# Searching over the thickness of a film with (100) faces for a target band gap in Cd4HgTe5 (I-4)

At what thickness of a film with (100) faces does the band gap of Cd4HgTe5 (I-4) reach 1.972 eV, to within 0.050 eV? We answer this with calculations using PBE0@PBE in GPAW 26.7.0. The crystal structures had been relaxed with PBEsol before these calculations were carried out. Calculations can only be run at the following settings: 5.1, 10.3, 15.4 and 20.5 Å.

A first run at 15.4 Å yields 2.100 eV. That value is too high, but a single run does not show in which direction to move. A second run at 5.1 Å gives 3.060 eV. That moved the value away from the target. We therefore try the other side, at 20.5 Å, and obtain 1.975 eV. As this falls within the tolerance, we stop the search, having made three runs in total.